Finding the biaxial strain in the (001) plane that gives CsTlCl3 (Fm-3m) a chosen minimum direct gap

We look for the biaxial strain in the (001) plane at which the minimum direct gap of CsTlCl3 (Fm-3m) reaches 1.25 eV, within 0.01 eV, using PBEsol in GPAW. Any run has to use one of -3, -2, -1 and 0 %.

First, at 0 %: 1.36 eV. Starting from an extreme setting left just one direction open once the first value proved too high. Next in line is −1 %, which yields 1.28 eV. Not far enough yet. The next run, at −3 %, yields 1.13 eV. The target lies between the results at −3 % and −1 %, so the next run is at −2 %. It gives 1.21 eV. Closest to 1.25 eV is −1 %, with 1.28 eV, but it still lies outside the tolerance, as does its neighbour in the pair −2 % and −1 %. The target lies between their results. Drawing a straight line between them, it would be met at about −1.4 %.

The following table gives each run in turn, from first to last.

\begin{tabular}{lr}
\hline
strain (\%) & minimum direct gap (eV) \\
\hline
0 & 1.36 \\
-1 & 1.28 \\
-3 & 1.13 \\
-2 & 1.21 \\
\hline
\end{tabular}